Goal: a density of states near the Fermi level of 0.556 states/eV per atom, within 0.010 states/eV per atom, among 12 crystals of space group I4_1/amd. Method: r2SCAN in GPAW 26.7.0, applied to one candidate after another.

The following table lists the volume per atom of the candidates. All values come from earlier calculations.

```
candidate  volume per atom (Å³)
Sb                         28.9
SrSi2                      22.9
SbO2                       15.3
Bi                         33.5
Ge                         18.6
Pb                         31.9
Si                         15.3
NbO2                       11.7
InAgSe2                    22.6
Sn                         27.4
In                         27.1
Al                         18.8
```

Earlier results on crystals of space group I4_1/amd help here. Where the volume per atom is larger, the density of states near the Fermi level is mostly higher. The next candidate is chosen on this basis.

First candidate: In, with a density of states near the Fermi level of 0.504 states/eV per atom. Below the target, so we move to a larger volume per atom. Sb (28.9 Å³) yields 0.500 states/eV per atom. This goes against the rule of thumb: Sb lies further from the target. The volume per atom alone does not decide the outcome. We go on. We are below the target. We pick a crystal with a larger volume per atom. That is Pb, with 31.9 Å³, and it gives 0.553 states/eV per atom. This crystal is the one sought. The search took three runs.